Target: a density of states near the Fermi level of 0.791 states/eV per atom, within 0.030 states/eV per atom, among 12 crystals of space group P4mm. Each candidate is calculated in turn with LDA in VASP 6.6.1. Structures were relaxed beforehand with PBEsol, not with the method used here. For guidance, the already known mean atomic mass of every candidate is tabulated below.

```
candidate    mean atomic mass (u)
Mn2Ni3Ir3                   107.8
Mn2Ni3Pd3                    75.7
LuFeBC                       63.4
Mn3In2Ru3C2                  72.2
Cd2Co3Ni3N2                  60.6
FeCo2Ni3                     58.3
CaNb2PbO6                    52.9
NaScCdHg                     95.2
TiAlNiRu                     58.7
Li2Fe2AsP                    38.6
Mn3In2Re3C2                  97.7
Mn2Ni3Pt3                   108.9
```

The choice was guided by earlier results for crystals of space group P4mm: where the mean atomic mass is higher, the density of states near the Fermi level is mostly higher as well. The first candidate is Mn2Ni3Ir3, with a density of states near the Fermi level of 0.943 states/eV per atom. Since the last value exceeds the target, a candidate with a lower mean atomic mass is chosen. NaScCdHg (95.2 u) gives 0.761 states/eV per atom. The crystal sought has been found.